**A crystal with the wanted density among crystals that contain platinum**

We looked for a crystal with a density of 7.939 g/cm³, give or take 0.400 g/cm³, among 14 crystals that contain platinum. Candidates were calculated one by one with vdW-DF-C09 in SIESTA. The table below gives the known mean atomic mass of each candidate.

| candidate | structure | mean atomic mass (u) |
|---|---|---|
| HfPtSe4 | P2/m | 114.9 |
| InPt3 | Cu3Au type | 175.0 |
| ZnNiPt2 | P4/mmm | 128.6 |
| Sr2PtS2O2 | Imm2 | 66.6 |
| ZrPtSe4 | P2/m | 100.4 |
| PtRh2Mo | Pmm2 | 124.2 |
| CoPtF6 | R-3 | 46.0 |
| Pt2Si | I4/mmm | 139.4 |
| TiAl8Co4NiPt2 | Imm2 | 59.3 |
| Pt2SeS3 | P3m1 | 94.2 |
| HfPtSi | half-Heusler | 133.9 |
| CoPtO2 | R-3m | 71.5 |
| PtO2 | CdI2 type | 75.7 |
| Al3Pt2 | P-3m1 | 94.2 |

Among crystals that contain platinum, a higher mean atomic mass has mostly gone with a higher density in earlier results, and the search uses that as a guide. We start with InPt3, which gives 18.051 g/cm³. Too high. We move to a lower mean atomic mass and try PtO2 (75.7 u), which gives 11.333 g/cm³. Since that is too high, we pick TiAl8Co4NiPt2, whose mean atomic mass is lower at 59.3 u. Its result is 7.594 g/cm³. So this is the crystal we were looking for.